Which of 10 crystals that contain sodium has an effective hole mass of 0.874 mₑ, to within 0.030 mₑ? We calculate the effective hole mass one candidate at a time with PBEsol in GPAW 26.7.0. The table below lists the minimum direct gap of each candidate, taken from earlier calculations.

| candidate | minimum direct gap (eV) |
|---|---|
| NaAsSe2 (R3m) | 1.236 |
| Na5LiS6 (Amm2) | 1.613 |
| NaInO2 (I-42d) | 1.444 |
| Na3I2Br (P-6m2) | 3.130 |
| Na2PdF6 (Fm-3m) | 2.028 |
| Na2Te3 (Cmce) | 0.591 |
| Na2Li2TeSe (R3m) | 2.079 |
| NaMgCuTe2 (P-4m2) | 1.011 |
| Na2Se3 (Cmc2_1) | 0.658 |
| Na2ZnSnO4 (C222_1) | 1.739 |

For crystals that contain sodium, earlier results suggest that the minimum direct gap and the effective hole mass tend to rise together. That helps in choosing which candidate to try.

1. First we calculate Na5LiS6 and obtain 0.927 mₑ.
2. This is too high, so we go to a crystal with a smaller minimum direct gap: NaInO2, whose minimum direct gap is 1.444 eV. It gives 0.878 mₑ.

This is the crystal we were after, which ends the search after two runs.